We look among 8 crystals of space group Amm2 that contain selenium for one with a band gap of 1.392 eV, within 0.060 eV. The candidates are calculated one after the other with r2SCAN, using VASP 6.6.1. The table below lists the formation energy of each candidate, taken from earlier calculations.

| candidate | formation energy (eV/atom) |
|---|---|
| InAgSe2 | -0.4488 |
| Nb6PbSe16 | -0.5749 |
| Mn2SeSO8 | -1.4965 |
| Cd4SeS3 | -0.7782 |
| ZnCd3TeSe3 | -0.7096 |
| Zn3CdSeS3 | -0.8627 |
| CdCu2SnTeSe3 | -0.3924 |
| ZnCd3Te2Se2 | -0.6373 |

Among crystals of space group Amm2 that contain selenium, a higher formation energy has mostly gone together with a smaller band gap in earlier results, and this is used to choose among the candidates. We start with InAgSe2. Its band gap is 0.000 eV. Since the value falls short of the target, the next candidate should have a lower formation energy. This is Zn3CdSeS3, at -0.8627 eV/atom, which yields 1.601 eV. Assuming a straight line through the last two results gives an estimated formation energy of -0.8087 eV/atom. Of the candidates still open, Cd4SeS3, with -0.7782 eV/atom, is closest. It gives 1.291 eV. The search ends here without a match. Judging by the results so far and the rule that guided the search, the crystal sought should have a formation energy between -0.8627 eV/atom and -0.7782 eV/atom, yet none of the candidates still untried falls in that range. The closest result was that of Cd4SeS3, at 1.291 eV.